Using PET-OMAD-S in UPET 0.3.1, we search for the strain along [001] under uniaxial stress that gives MgCdTe2 (P4/mmm) a maximum zone-centre phonon frequency without LO shift of 170.94 cm⁻¹, within 1.00 cm⁻¹. The choice is limited to -1.5, -1, -0.5 and 0 %, because runs were possible only at these settings.

At 0 %, the first calculation gives 162.49 cm⁻¹. With the first run at the limit of the range and its value too low, only the settings on the far side were left to try. -1 % came next and gave 179.03 cm⁻¹. From a straight line through the last two runs, the target should be reached near -0.51 %. The run at -0.5 %, the nearest available setting, gives 170.80 cm⁻¹. The result lies close enough to 170.94 cm⁻¹ to count as a match, and the search stopped here.